Selection of a crystal from films that contain strontium for a set ionisation energy

A search was made among 11 films that contain strontium for an ionisation energy of 4.849 eV, within 0.100 eV, with each candidate calculated in turn using PBEsol in GPAW 26.7.0.

The table below gives the band gap of every candidate, as known from previous calculations.

\begin{tabular}{lrrr}
\hline
candidate & crystal structure & film & band gap (eV) \\
\hline
Sr2SO(11-20) & R-3m & 3.9 Å & 2.41 \\
Sr2PbSe3(001) & – & 9 Å, Sr at the surface & 1.17 \\
SrO(001) & – & 13 Å, Sr at the surface & 2.59 \\
SrZnCdAs2(11-20) & P3m1 & 6.5 Å & 0.39 \\
Sr2CN2Cl2(010) & C2/m & 8.5 Å & 3.29 \\
SrHfO3(100) & I4/mcm & 5.7 Å & 3.68 \\
SrCaF4(11-20) & R-3m & 7.9 Å & 5.73 \\
SrCaAl4Si4(11-20) & – & 8 Å, Ca at the surface & 0.46 \\
Sr2PH(11-20) & P3m1 & 4.4 Å & 1.45 \\
BaSrTe2(110) & – & 9 Å, Ba at the surface & 1.48 \\
SrCa2F6(100) & I4/mmm & 7.8 Å & 5.73 \\
\hline
\end{tabular}

Earlier work on films that contain strontium had shown a general tendency for a larger band gap to accompany a higher ionisation energy, and the search followed this tendency. The first calculation, for SrCaF4(11-20), yielded 6.674 eV. As the value exceeded the target, the next candidate was SrO(001), whose band gap was smaller at 2.59 eV. The result was 3.662 eV. A straight line through the last two results put the target at a band gap of about 3.83 eV. Of the candidates left, SrHfO3(100) came nearest, at 3.68 eV, and it gave 5.337 eV. A linear estimate based on the last two results gave a band gap of about 3.36 eV. The candidate Sr2CN2Cl2(010), with 3.29 eV, was closest and resulted in 4.899 eV. This result identified the crystal that had been sought, after four runs.